This section concerns the share of C replaced by Ge needed for the lattice parameter a of SnC (zinc blende) to reach 5.6710 Å, within a tolerance of 0.0600 Å. I ran PBE calculations in VASP 6.6.1 at successive settings. Calculations can be carried out only at the following settings: 0, 25, 50, 75 and 100 %.

The first run, at 75 %, gave 5.9435 Å.
With the result above the target and no direction yet known, I tried 50 % next, which gave 5.6626 Å.
The result agrees with the target within the tolerance, and the search was complete after two runs.
Interpolating between the runs, exactly 5.6710 Å would be reached at about 50.7 %.